# Search over share of Br replaced by Cl for a target density of AgBr (zinc blende)

Runs with r2SCAN in the unnamed plane-wave code were carried out on AgBr (zinc blende) to find the share of Br replaced by Cl that gives a density of 4.97 g/cm³, within 0.03 g/cm³. The choice of setting is confined to 0, 25, 50, 75 and 100 %, as runs cannot be performed anywhere else.

A first run was made at 100 %, giving 4.43 g/cm³. The first run used an extreme setting and gave too low a value. The search can therefore proceed in one direction only, and 75 % is selected next. The result is 4.63 g/cm³. The linear estimate based on the last two runs is about 33 %. Since 25 % is the nearest available setting, it was chosen, giving 4.97 g/cm³. As the target is reached within the tolerance, the search is stopped. Three runs were made in all.

All completed runs are given in the following table, listed in the order in which they were made.

| share replaced (%) | density (g/cm³) |
|---|---|
| 100 | 4.43 |
| 75 | 4.63 |
| 25 | 4.97 |